### Finding the strain along [1-100] under uniaxial stress that gives GaIn3P4 (P3m1) a target volume per atom

The aim is to find the strain along [1-100] under uniaxial stress that brings the volume per atom of GaIn3P4 (P3m1) to 24.597 Å³, with a tolerance of 0.020 Å³. Runs were done with r2SCAN in VASP. The available settings are limited to -1, 0, +1 and +2 %.

Starting at 0 %, the result is 24.351 Å³. The value so far is too low. Since stretching a crystal usually gives it more volume, the next run uses +1 %, which gives 24.477 Å³.

A straight line through the last two runs reaches the target at about +2.0 %. The nearest available setting is +2 %, which gives 24.596 Å³. This falls within the tolerance, so the search is complete after three runs.